Target: a Grüneisen parameter of 0.60 for ZnTe (zinc blende), within 0.01. Setting varied: share of Zn replaced by Hg. Method: PBEsol in VASP. Values are available at 0, 25, 50, 75 and 100 %. Other settings have no entries.

First run: at 0 %, 0.88. At the end setting of the first run, the value was too high. So the search can only move one way. 25 % comes next, with a result of 0.83. This is closer, but not close enough. We go further, to 50 %. The result is 0.78. Moving further in the same direction, we run at 100 %. This gives 0.60. This is within the tolerance. The search ends here.